Which of 9 crystals that contain hafnium has a mean nearest-neighbour distance of 2.0785 Å, to within 0.0500 Å? We calculate the mean nearest-neighbour distance for one candidate at a time, using PBEsol in VASP 6.6.1. The table below gives the mean atomic mass of each candidate, which is known in advance.

```
candidate     structure  mean atomic mass (u)
SrHfCd4Sb4         P2/m                 120.3
HfWSi4Sn2O16      P-4m2                  40.3
ZrHfSiGeO8        I-4m2                  41.5
HfTiWMoSi4           Pm                  77.3
ZrHf               R-3m                 134.9
Hf2TiIrSi4           Pm                  88.7
Zr2HfTiO8           I-4                  44.7
KEuHfWO6          F-43m                  64.9
HfNi2Si2         I4/mmm                  70.4
```

The search is guided by a trend seen in earlier results for crystals that contain hafnium. In these, the ones with a higher mean atomic mass mostly have a larger mean nearest-neighbour distance as well. The first candidate is ZrHfSiGeO8, and its mean nearest-neighbour distance comes out as 1.7714 Å. This is too low, so we turn to a crystal with a higher mean atomic mass: KEuHfWO6, whose mean atomic mass is 64.9 u. It gives 2.1401 Å. We are above the target and therefore move to a lower mean atomic mass. For Zr2HfTiO8, at 44.7 u, we find 1.9733 Å. We now check whether any candidate remains worth computing. The results collected so far, interpreted through the rule that guided the search, indicate that the wanted crystal has a mean atomic mass between 44.7 u and 64.9 u. Among the untried candidates there is none with a mean atomic mass in that range, so the search for 2.0785 Å ends here after three runs. The closest value we reached was 2.1401 Å, belonging to KEuHfWO6.